Biaxial strain in the (110) plane needed for a target in-plane stress in Cs2SnPbBr6 (P4/mmm)

Target: an in-plane stress of -0.4 GPa for Cs2SnPbBr6 (P4/mmm), within 0.1 GPa. Setting varied: biaxial strain in the (110) plane. Method: PET-OMat-S in UPET 0.3.1. Values are available at -2.4, -1.2, +1.2 and +2.4 %. Other settings have no entries.

At -2.4 %, the first run gives -0.8 GPa. The last value was too low. It is known that more stretching needs more tensile stress. The next run therefore uses -1.2 %, and the result is -0.4 GPa. This is within the tolerance. The search ends here.